# Adjusting pressure to reach a target band gap in SnPbO3 (cubic perovskite)

Using G0W0@PBE in VASP 6.6.1, runs on SnPbO3 (cubic perovskite) are made at several values of pressure until the band gap comes to 2.50 eV, within 0.04 eV. All calculations start from geometries relaxed with PBE. No settings other than 0, 3, 6 and 9 GPa could be computed in this series.

The first run, at 0 GPa, gave 2.20 eV. Since the first run already sat at the end of the range and fell short of the target, the only settings left to test are on the opposite side. Setting 6 GPa was taken next and gave 2.77 eV.

The last two results, joined by a straight line, indicate roughly 3.2 GPa. At 3 GPa, the closest setting, the result was 2.50 eV. The target is thus met within the tolerance, and the search concludes.

A complete record of the runs, arranged in the order in which they were performed, is given below.

| pressure (GPa) | band gap (eV) |
|---|---|
| 0 | 2.20 |
| 6 | 2.77 |
| 3 | 2.50 |